## Finding a prescribed extinction coefficient at 589 nm within crystals that contain selenium

Among 12 crystals that contain selenium, we seek one with an extinction coefficient at 589 nm of 1.362 (within 0.200). Candidates are calculated singly, with PBEsol in GPAW 26.7.0, until one meets this.

The table below lists the band gap of each candidate, taken from earlier calculations.

| candidate | band gap (eV) |
|---|---|
| ZnCdW2Se8 (P2) | 0.00 |
| CdSnSe (Cmme) | 0.00 |
| Y2Se3 (P-3m1) | 1.01 |
| ZrZnCuAgSe4 (I-4) | 0.82 |
| Zn2Cu4SiGeSe8 (Amm2) | 0.00 |
| AlGa3Te2Se2S2 (P1) | 1.68 |
| AlAgSe2 (I-42d) | 1.06 |
| CdCu2GeSe4 (I-42m) | 0.00 |
| TiPbSe3 (cubic perovskite) | 0.00 |
| AlGaAu2Se4 (I-4) | 0.00 |
| Ge3Te2Se (I4/mmm) | 0.00 |
| PbSe (rock salt) | 0.21 |

Earlier results for crystals that contain selenium show that those with a larger band gap mostly have a lower extinction coefficient at 589 nm. This guides the choice of the next candidate.

Starting with CdSnSe, we obtain an extinction coefficient at 589 nm of 5.009. The result is above the target. We therefore move to a larger band gap and take AlAgSe2 (1.06 eV), which gives 0.229. From the last two results, a straight line suggests a band gap of about 0.81 eV. The remaining candidate closest to this is ZrZnCuAgSe4 (0.82 eV), giving 1.297. This crystal meets the requirement, and the search is complete.